The question is which of 11 crystals of two elements has a band gap of 2.50 eV, within 0.10 eV. It is answered by calculating the band gap of the candidates one by one, with r2SCAN+SOC in the unnamed plane-wave code.

The following table lists the mean atomic mass of each candidate, which is already known.

| candidate | mean atomic mass (u) |
|---|---|
| Na2Te (antifluorite) | 58 |
| GeO2 (rutile) | 35 |
| K2Te (antifluorite) | 69 |
| NiBr2 (R-3m) | 73 |
| LaBr3 (P6_3/m) | 95 |
| Li2Te (antifluorite) | 47 |
| LaN (rock salt) | 76 |
| MgTe (rock salt) | 76 |
| W2B (I4/mcm) | 126 |
| RuAs2 (Pnnm) | 84 |
| Rb2S (antifluorite) | 68 |

In earlier results for crystals of two elements, crystals with a higher mean atomic mass mostly showed a smaller band gap. Candidates are therefore picked with this trend in mind.

First, K2Te is calculated, and a value of 2.39 eV is found.

This result is too low, so a crystal with a lower mean atomic mass is chosen next: Rb2S, whose mean atomic mass is 68 u. It gives 2.46 eV.

The crystal that was sought has thus been found.